The question here is which pressure brings the density of Mo3Ge (Pm-3n) to 9.88 g/cm³ within 0.01 g/cm³, and we address it with MACE-MPA-0 in MACE 0.3.16. Runs were possible at 0, 1.5, 3, 4.5 and 6 GPa and at no other settings, which limits the question to these points.

The search opens with a run at 1.5 GPa, which gives 9.82 g/cm³. The value so far was too low. Because pressure raises the density, the next run used 4.5 GPa, which gave 9.93 g/cm³. The straight line through the two latest points crosses the target at about 3.1 GPa, and the nearest available setting, 3 GPa, yields 9.87 g/cm³. This meets the target of 9.88 g/cm³ within the tolerance, and the search stops.